# Finding the biaxial strain in the (0001) plane that gives NbVCN (R3m) a chosen Fermi velocity

For NbVCN (R3m), we look for the biaxial strain in the (0001) plane at which the Fermi velocity comes to 4.74 ×10⁵ m/s, within 0.01 ×10⁵ m/s. Each run is a calculation with WC in SIESTA 5.4.2. The crystal structures were relaxed beforehand with r2SCAN, a different method from the one used for these values. Calculations are available only at the following settings: -2.4, -1.6, -0.8 and 0 %.

A first run at 0 % yields 4.55 ×10⁵ m/s.

Since the first run already sat at one end of the range of settings and its value was too low, the remaining candidates all lie on one side of it. Of these, -1.6 % comes next, and it gives 4.74 ×10⁵ m/s.

The search therefore ends after two runs, since the result is within the tolerance.